# Finding the share of Si replaced by Al that gives CoNi3Si4 (R3) a chosen lattice parameter a

The question is: what share of Si replaced by Al brings the lattice parameter a of CoNi3Si4 (R3) to 6.2646 Å, to within 0.0010 Å? The calculations use r2SCAN in the unnamed plane-wave code. For this question, the set of allowed settings is fixed: 0, 6.25, 12.5 and 25 %.

At 0 %, the first run gives 6.2873 Å. The result of the first run, made at the edge of the range of settings, was above the target. This leaves settings on one side only. Of these, 6.25 % is run next, with the result 6.2755 Å. A straight line through the last two runs reaches the target at about 12.0 %. The nearest available setting is 12.5 %, and it gives 6.2649 Å. This is within the tolerance, so the search ends.